For KW3O9 (P6mm), the aim is a mean nearest-neighbour distance of 2.042 Å, within 0.001 Å, by adjusting the strain along [0001] under uniaxial stress. Each run is calculated with PBE in VASP 6.6.1. No settings other than 0, +0.8, +1.6 and +2.4 % were accessible to the calculations.

At 0 %, the first run yields 2.031 Å. Since stretching a crystal usually moves its atoms apart and the present value is too low, +0.8 % is the natural next setting. It yields 2.036 Å. A linear estimate from the last two runs puts the target near +1.76 %. The closest setting available is +1.6 %, which gives 2.038 Å. The target lies further on, and the run at +2.4 % yields 2.041 Å. The search thus ends after four runs, the target of 2.042 Å being met within the tolerance.